The task is to find, among 16 crystals that contain carbon, a crystal whose transverse speed of sound is 4.13 km/s. A deviation of 0.10 km/s is allowed. The calculations use SevenNet-l3i5 in SevenNet, one crystal after another.

From earlier calculations, each candidate has a known volume per atom. The table gives them.

| candidate | volume per atom (Å³) |
|---|---|
| HfVCN (P3m1) | 10.560 |
| Hf4Al2CN (P-3m1) | 16.468 |
| Zr2CO (R-3m) | 12.903 |
| HfMoC (P3m1) | 14.320 |
| TiTaWC3 (Imm2) | 10.689 |
| NbWC (P3m1) | 13.656 |
| HfSi4C5 (I-4) | 11.283 |
| Si4SnC5 (I-4) | 11.474 |
| VMoC (P3m1) | 11.900 |
| Ga2CO (P-6m2) | 11.856 |
| Si3GeC2 (Cm) | 13.640 |
| Ti2VCN2 (I4mm) | 9.517 |
| TaNb2CO2 (Cm) | 11.016 |
| Mo6C5 (C2/m) | 11.283 |
| Nb2AlCN2 (I4mm) | 10.494 |
| Zr3SiC4 (P-43m) | 15.315 |

To choose, we look at earlier results for crystals that contain carbon. There, a lower transverse speed of sound mostly goes with a larger volume per atom.

The first candidate is NbWC. Its transverse speed of sound comes out as 2.48 km/s.

This is too low. So we pick a crystal with a smaller volume per atom: Ti2VCN2, with 9.517 Å³. It gives 5.13 km/s.

By a linear estimate, the target needs a volume per atom of about 11.079 Å³. The nearest crystal left is TaNb2CO2, with 11.016 Å³. Its value is 3.11 km/s.

Draw a straight line through the last two points. It meets the target near a volume per atom of 10.259 Å³. The closest remaining candidate is Nb2AlCN2 (10.494 Å³). The result is 4.12 km/s.

The search ends here, since this crystal is the one we looked for.